**Finding the pressure that gives MgCu2F12 (P-4m2) a chosen lattice parameter c**

Using Quantum ESPRESSO 7.5 with rev-vdW-DF2, we search for the pressure at which MgCu2F12 (P-4m2) reaches a lattice parameter c of 6.12 Å, within 0.01 Å. Calculations are available only at the following settings: 0, 0.5, 1 and 2 GPa.

The first run, at 0 GPa, gives 6.27 Å.
The value so far is too high. Since pressure usually shortens the lattice parameters, the next setting should lie on the side this indicates, so we try 1 GPa. It gives 6.12 Å.
The search therefore ends after two runs, since the result is within the tolerance.